The question is which of 12 crystals that contain niobium reaches a reflectance at 589 nm of 16.47 %, to within 0.30 %. Each candidate is calculated in turn using r2SCAN in VASP 6.6.1.

For each candidate, the minimum direct gap was already available from earlier calculations:

| candidate | minimum direct gap (eV) |
|---|---|
| LiNbO3 (P4mm) | 3.11 |
| Y2TaNbO8 (P2) | 4.27 |
| NbTlF8 (Amm2) | 2.88 |
| Li3NbO4 (I-43m) | 4.46 |
| Nb2MoO8 (Cmm2) | 2.04 |
| AgNbO3 (P4mm) | 2.06 |
| K2TaNbO6 (R3m) | 2.57 |
| Sc2TaNbO8 (P2) | 4.15 |
| TaNbAl2O8 (P2) | 4.03 |
| Rb2KNb3O9 (P3m1) | 3.10 |
| TaNbIn2O8 (P2) | 4.06 |
| NaNbO3 (P4mm) | 3.06 |

Earlier results for crystals that contain niobium show that those with a larger minimum direct gap mostly have a lower reflectance at 589 nm. This was used to guide the choice of the next candidate.

For the first candidate, Y2TaNbO8, the result is 14.30 %.

Since the value is too low, the next candidate is TaNbAl2O8, with a smaller minimum direct gap of 4.03 eV. Its result is 14.68 %.

From a straight line through the last two results, the target should lie at a minimum direct gap of about 2.90 eV. NbTlF8, at 2.88 eV, is the nearest of those left and gives 7.80 %.

The result for NbTlF8 moved away from the target, against the rule of thumb, so the minimum direct gap is not all that counts. The search continues. Since the value is too low, the next candidate is Nb2MoO8, with a smaller minimum direct gap of 2.04 eV. Its result is 20.41 %.

A straight line through the last two results puts the target at a minimum direct gap of about 2.30 eV. Of the remaining candidates, AgNbO3 comes nearest (2.06 eV), and it gives 21.59 %.

Contrary to the rule of thumb, the result for AgNbO3 is further from the target. This means the minimum direct gap is not all that counts, and another candidate is needed. Since the value is too high, the next candidate is K2TaNbO6, with a larger minimum direct gap of 2.57 eV. Its result is 16.58 %.

This crystal meets the target within the tolerance, which ended the search after six runs.